### Finding the biaxial strain in the (001) plane at which Ni5Pt2IrSi8 (Pm) reaches a target density

The goal is a density of 8.783 g/cm³ for Ni5Pt2IrSi8 (Pm), within 0.030 g/cm³, by adjusting the biaxial strain in the (001) plane. The runs below were done with r2SCAN+rVV10 in the unnamed code. Of all the settings one might want, only -2.4, -1.2, 0, +1.2 and +2.4 % can actually be computed.

I started at 0 %, which gives 8.836 g/cm³. The value so far is too high. Since stretching a crystal usually lowers its density, the next setting to try is +2.4 %, which gives 8.557 g/cm³.

With the target between the values at 0 % and +2.4 %, the next setting is +1.2 %. The result is 8.696 g/cm³. The search ends without a match. Settings 0 % and +1.2 % are neighbours, and their results bracket 8.783 g/cm³, yet both fall outside the tolerance. Of the two, 0 % comes closest at 8.836 g/cm³. Interpolating linearly between them puts the target at roughly +0.5 %.